The question is which pressure brings the lattice parameter c of TaN (P-62m) to 2.9079 Å, within 0.0010 Å. Calculations with SevenNet-l3i5 in SevenNet answer it. The available settings are 0, 3, 6 and 9 GPa. No others can be run.

The first run, at 0 GPa, gives 2.9252 Å.

So far the result is too high. Since pressure usually shortens the lattice parameters, the next setting is 6 GPa. It gave 2.9085 Å. This meets the target of 2.9079 Å within the tolerance. The search stops after two runs.